We want the pressure at which HfW2N3 (P2/m) has a lattice parameter b of 2.96 Å, to within 0.01 Å. To find it we run PBE in VASP at several settings. Only 0, 2.5, 5 and 10 GPa are available as settings for a run.

Starting point: 0 GPa, which gives 3.08 Å. The current result is too high. It helps to recall that pressure usually shortens the lattice parameters. Following that, we moved to 5 GPa, with a result of 3.06 Å. Going further in the same direction, we run at 10 GPa and obtain 2.95 Å. That is close enough to 2.96 Å to count, so the search ends after three runs. For exactly 2.96 Å, interpolation between the runs gives about 9.55 GPa.